**How the band gap of SnSiO4 (C2) depends on biaxial strain in the (010) plane**

The target is a band gap of 2.353 eV for SnSiO4 (C2), within 0.010 eV. I varied the biaxial strain in the (010) plane and calculated each setting with PBEsol in GPAW. I took structures that had already been relaxed with PBE. The settings available to me are -2.4, -1.2, 0, +1.2 and +2.4 %, and nothing in between.

The first run, at 0 %, gives 2.402 eV. This is too high. I needed a second point to see the direction. At −2.4 % I get 2.530 eV. A linear estimate through the last two runs points to about +0.9 %. +1.2 % is the nearest setting available, and it gives 2.351 eV. At +1.2 % I get 2.351 eV, which is within tolerance. That ends the search after three runs.